At which biaxial strain in the (001) plane does the density of Ge3Sn5 (P-43m) reach 5.74 g/cm³ within 0.01 g/cm³? Determined by calculations with PBEsol in VASP. Only the settings -2.4, -1.2, 0, +1.2 and +2.4 % are available for runs.

Starting at 0 %, the result is 5.59 g/cm³. As stretching a crystal usually lowers its density, a value that is too low points to -2.4 %. That run gives 5.74 g/cm³. That matches 5.74 g/cm³ within tolerance, and the search stops here, after two runs.